Runs with PBEsol in VASP were carried out on Mg2AsP7 (P1) to find the strain along [001] under uniaxial stress that gives a volume per atom of 19.600 Å³, within 0.010 Å³. Runs are possible at -3, -2, -1 and 0 % and at no other settings.

A first run was made at -3 %, giving 19.510 Å³.

The result so far is too low. Given that stretching a crystal usually gives it more volume, the appropriate next setting is -2 %, and the value obtained with it is 19.598 Å³. The value is accepted, since it falls within the tolerance of the target. The search ends after two runs.